**Dependence of the lattice parameter a of LaC2 (I4/mmm) on pressure**

At which pressure does LaC2 (I4/mmm) reach a lattice parameter a of 3.842 Å, within 0.006 Å? This is determined by calculations with LDA in CP2K 2026.2. Runs exist for 0, 2.5, 5, 7.5 and 10 GPa only. Other settings are not covered.

A first calculation at 0 GPa gives 3.872 Å. 5 GPa is chosen next. The value so far is too high, and pressure usually shortens the lattice parameters. The run with 5 GPa gives 3.808 Å.

A straight line through the last two runs reaches the target at about 2.3 GPa. The nearest available setting is 2.5 GPa, which gives 3.839 Å. That lies within the tolerance, so no further runs are made.